This section shows how the biaxial strain in the (0001) plane needed for a volume per atom of 28.8 Å³ in MgZnPI (P3m1) can be found by calculation. We accept a deviation of 0.1 Å³ and use AM05 in SIESTA. The calculations can be carried out only at the following settings: -0.8, 0, +0.8 and +1.6 %.

A first calculation is made at +0.8 %. The result is 28.4 Å³. The current value is too low. From physics we expect the following: stretching a crystal usually gives it more volume. Following this, we continue with +1.6 % and obtain 28.8 Å³. Since this value is close enough to the target of 28.8 Å³, the search is complete. It took two runs.